**Which of the crystals that contain lanthanum has the formation energy we want?**

Among 10 crystals that contain lanthanum, we want one whose formation energy comes to -3.451 eV/atom, within 0.100 eV/atom. The calculations use r2SCAN in the unnamed plane-wave code, one candidate at a time. Before we start, it helps to look at the volume per atom of each candidate. These values come from earlier calculations:

\begin{tabular}{lr}
\hline
candidate & volume per atom (Å³) \\
\hline
LaCdGe (P6\_3mc) & 25.789 \\
Ac3La (Cu3Au type) & 43.885 \\
LaZnNi2Si (I4mm) & 16.853 \\
LaSbO4 (Pbcn) & 15.102 \\
LaY2Cu3O6 (C2/m) & 16.196 \\
ThLaAg4 (P6/mmm) & 23.694 \\
Cs3La3Si2Cl4 (Cc) & 38.497 \\
LaNbO4 (C2/c) & 13.987 \\
La2Zr2O7 (Fd-3m) & 14.371 \\
La3Sc (Imm2) & 34.376 \\
\hline
\end{tabular}

For crystals that contain lanthanum, a larger volume per atom mostly goes with a higher formation energy, as earlier results show. That helps us decide which candidate to try.

First we calculate Ac3La and get a formation energy of 0.015 eV/atom. Since the result is too high, the next candidate should have a smaller volume per atom. We take LaZnNi2Si (16.853 Å³) and get -0.530 eV/atom. That is too high, so next we try a crystal with a smaller volume per atom: LaNbO4, whose volume per atom is 13.987 Å³. It gives -3.427 eV/atom. This is the one we were after, with the target of -3.451 eV/atom met, and the search ends after three runs.